This example asks at which strain along [0001] under uniaxial stress the density of Li2NbAsO6 (R3) equals 4.367 g/cm³, to within 0.009 g/cm³. We answer it by calculations in VASP with PBEsol. Calculations are available only at the following settings: -1.5, 0, +1.5 and +3 %.

A first run at 0 % yields 4.483 g/cm³.

The value so far is too high. Since stretching a crystal usually lowers its density, the next setting should lie on the side this indicates, so we try +3 %. It gives 4.365 g/cm³. That is close enough to 4.367 g/cm³, and the search stops after two runs.